Which of 11 crystals of space group Cmc2_1 has a band gap of 0.4 eV, within 0.1 eV, was determined by calculating the band gap of the candidates one by one with LDA in Quantum ESPRESSO. The structures used here were obtained from a preceding relaxation with PBEsol. The mean atomic mass of each candidate, which is already known, is listed in the following table.

```
candidate    mean atomic mass (u)
LiSi2N3                      17.5
Si2SnC3                      35.2
Cs2Te3                      129.7
Ti2N2O                       27.9
Na2GeO3                      27.8
Li2La2Si2Ge                  60.1
Cs2Se3                      100.5
Na2SiO3                      20.3
Cs2S3                        72.4
Ge2N2O                       37.9
Li2FeO3                      19.6
```

Earlier results for crystals of space group Cmc2_1 show that those with a higher mean atomic mass mostly have a smaller band gap. This trend was used to guide the choice of candidates.

The calculation for Cs2S3, chosen as the first candidate, yielded 1.2 eV.

This result is too high, so a crystal with a higher mean atomic mass was chosen next: Cs2Se3, whose mean atomic mass is 100.5 u. It gave 0.6 eV.

The value being above the target, the next candidate was Cs2Te3, which has a higher mean atomic mass (129.7 u). It gave 0.5 eV.

This crystal matches the target of 0.4 eV within the tolerance and was accordingly taken as the result of the search.